Among 11 crystals of the NiAs type that contain tin, I am looking for one with a formation energy of -0.169 eV/atom, within 0.030 eV/atom. I calculate the formation energy one candidate at a time with PBE in VASP.

For each candidate, the mean nearest-neighbour distance from earlier calculations is listed below.

| candidate | mean nearest-neighbour distance (Å) |
|---|---|
| PtSn | 2.769 |
| GeSn | 2.931 |
| SiSn | 2.848 |
| GaSn | 2.948 |
| InSn | 3.135 |
| AuSn | 2.872 |
| SnBi | 3.201 |
| IrSn | 2.725 |
| CuSn | 2.636 |
| RhSn | 2.702 |
| SnSb | 3.112 |

Among crystals of the NiAs type that contain tin, earlier results show that a larger mean nearest-neighbour distance mostly goes with a higher formation energy. I let this guide which candidate to try.

First I calculated GaSn, and the formation energy is 0.064 eV/atom. The value is above the target. I therefore chose PtSn, with its smaller mean nearest-neighbour distance of 2.769 Å, and got -0.568 eV/atom. From a linear estimate over the last two runs, the mean nearest-neighbour distance should be about 2.882 Å. The closest remaining candidate is AuSn at 2.872 Å, which gives -0.186 eV/atom. I therefore ended the search here, since this is the crystal I set out to find.